Density of states near the Fermi level of In2Ru (P4/mmm) and the share of In replaced by Pb required for a given value

This entry determines, by calculations with r2SCAN in VASP 6.6.1, the share of In replaced by Pb that brings the density of states near the Fermi level of In2Ru (P4/mmm) to 0.814 states/eV per atom within 0.030 states/eV per atom. The settings open to calculation are restricted to 0, 25, 50, 75 and 100 %.

A first run at 0 % gives 0.448 states/eV per atom. The search began at the end of the range. That first value was too low. So the remaining settings all lie on one side. Next comes 25 %, which gives 0.531 states/eV per atom. The last step went the right way but not far enough, so the next run is at 50 %, further on. It gives 0.666 states/eV per atom. A straight line through the last two runs reaches the target at about 77 %. The nearest available setting, 75 %, gives 0.795 states/eV per atom. This falls within the tolerance of the target, so the search ends.